Calculations with r2SCAN in VASP locate the biaxial strain in the (010) plane that brings the density of HfTi2N3 (C2/m) to 8.633 g/cm³, within 0.010 g/cm³. Values exist only at -1, -0.5, 0, +0.5 and +1 %, with no intermediate settings.

The first run, at 0 %, gives 8.498 g/cm³. It is known that stretching a crystal usually lowers its density. As the value obtained so far is too low, -0.5 % is chosen next and yields 8.566 g/cm³. A linear estimate places the target at about -0.99 %. The run at the nearest setting, -1 %, yields 8.634 g/cm³. The result matches the target of 8.633 g/cm³ within the tolerance, so the search ends after three runs.